The problem is to find which of 12 crystals that contain sulfur has an elastic constant C11 of 45.2 GPa, within 7.0 GPa. The elastic constant C11 is calculated with CHGNet 0.3.0 in the chgnet package, for one candidate at a time. We begin from the values of volume per atom found in earlier calculations, which are given for each candidate in the table.

```
candidate          volume per atom (Å³)
BaHfSO2 (P4/mmm)                   18.4
HfSO (P2_13)                       15.4
NaCrS2 (P-3m1)                     18.1
CrSO6 (P4/mmm)                     11.3
V3GeS4O (P-6m2)                    17.5
HgS (zinc blende)                  27.0
CdS (zinc blende)                  26.2
MgS (zinc blende)                  23.1
ZnS (zinc blende)                  20.2
Ni3GeS4O (P-6m2)                   15.4
MgS (rock salt)                    17.9
MgS (wurtzite)                     23.1
```

For crystals that contain sulfur, earlier results indicate that the elastic constant C11 is mostly lower where the volume per atom is larger. The choice of candidate is guided accordingly.

Starting with Ni3GeS4O, we obtain 158.9 GPa. Since the value is too high, the next candidate should have a larger volume per atom. We choose ZnS (20.2 Å³), which gives 70.5 GPa. This is too high, so a crystal with a larger volume per atom is taken next: MgS (zinc blende), with a volume per atom of 23.1 Å³. It gives 43.1 GPa. This meets the requirement, and the search is complete after three runs.